Which of the 9 crystals of four elements reaches a longitudinal speed of sound of 6.6 km/s, within 0.1 km/s, follows from calculations with PBEsol in VASP 6.6.1, run for one candidate at a time.

The table below lists the volume per atom for each candidate, taken from earlier calculations.

```
candidate             volume per atom (Å³)
Al3GaSbAs3 (Pmm2)                     24.4
Zn3Cd3Se5S (P3m1)                     24.7
CdSiAsP (I2_12_12_1)                  22.3
Al2GaSb2N (Cm)                        21.0
Sr2NiCuAs2 (P-6m2)                    21.4
Al2GaSb2P (Imm2)                      25.9
KLi2AsO4 (I-42m)                      12.4
Al2Ga2SbAs3 (P3m1)                    24.2
LiAlC2O6 (R-3)                         8.7
```

The search relies on a trend from earlier results for crystals of four elements: where the volume per atom is larger, the longitudinal speed of sound is mostly lower.

1. Al3GaSbAs3 comes first and gives 5.2 km/s.
2. Since the value lies below the target, the search picks KLi2AsO4, whose volume per atom of 12.4 Å³ is smaller. It gives 5.6 km/s.
3. The result falls short of the target. The search moves to a smaller volume per atom and takes LiAlC2O6 (8.7 Å³), which gives 7.3 km/s.

After three runs, the search stops with no crystal found. The results and the guiding rule give the wanted crystal a volume per atom between 8.7 Å³ and 12.4 Å³, yet none of the untried candidates lies there. LiAlC2O6 comes closest, with 7.3 km/s.